The task is to find the shear strain ε_xy at which Be2C (Fm-3m) has an energy above the undeformed crystal of 1.4 meV/atom. A result within 0.3 meV/atom counts. We use PBE in the unnamed plane-wave code. We can only run the calculation at a fixed set of settings. These are +0.29, +0.57, +0.86, +1.14, +1.43, +1.71 and +2 %.

First try: +1.14 %. This gives 2.2 meV/atom. We are too high at the moment. Recall that the energy rises as the crystal is deformed further. This points us to +0.57 %, which gives 0.6 meV/atom.

The runs at +0.57 % and +1.14 % sit on either side of the target. A setting between them is next: +0.86 %. It gives 1.3 meV/atom. This is within the tolerance, and the search ends. In total we made three runs.